Searching crystals of three elements for a target effective electron mass

The effective electron mass of 11 crystals of three elements is not yet known. One with 0.79 mₑ, within 0.02 mₑ, is wanted. They are calculated one at a time with PBE in SIESTA 5.4.2. Before these calculations, all crystal structures had been relaxed with PBEsol. For each candidate, the minimum direct gap is already known from earlier calculations. The values follow.

```
candidate         structure  minimum direct gap (eV)
SrZrO3     cubic perovskite                    3.604
Al5B2P7                Imm2                    0.886
MgIn2S4              spinel                    1.840
ScInN2                 C2/m                    1.189
Hf2SnO6               P-3m1                    3.105
PbSO4                Pmn2_1                    4.223
Sc2SO2             P6_3/mmc                    2.775
ScAlN2                  R3m                    3.166
GaInS2               Pmn2_1                    1.849
AlBO3                  R-3c                    5.989
HfGe2N4                  Pm                    1.573
```

For crystals of three elements, earlier results link minimum direct gap and effective electron mass. A larger minimum direct gap usually comes with a larger effective electron mass. The next candidate is chosen on this basis. First comes Hf2SnO6, with an effective electron mass of 0.60 mₑ. This is below the target. A candidate with a larger minimum direct gap is needed, and SrZrO3 (3.604 eV) is chosen. It gives 0.49 mₑ. The result for SrZrO3 moved away from the target, against the rule of thumb. So the minimum direct gap is not all that counts. The search goes on. To bring the value up, PbSO4 is chosen for its larger minimum direct gap of 4.223 eV. It yields 0.80 mₑ. This crystal meets the target of 0.79 mₑ. The search stops here.